**Finding the biaxial strain in the (001) plane that gives FeW (Cmmm) a target density**

Target: a density of 15.56 g/cm³ for FeW (Cmmm), to within 0.03 g/cm³, by varying the biaxial strain in the (001) plane. Calculations were done with PBEsol in VASP. Only -3.6, -2.4, -1.2 and 0 % can be used as settings for the runs.

A first calculation at 0 % yields 14.90 g/cm³.

The value so far is too low. Since stretching a crystal usually lowers its density, the next run uses -2.4 %, which gives 15.32 g/cm³.

From the last two runs, a linear estimate gives roughly -3.8 %. The run at -3.6 %, the closest available, yields 15.55 g/cm³.

This is close enough to 15.56 g/cm³, and the search ends after three runs.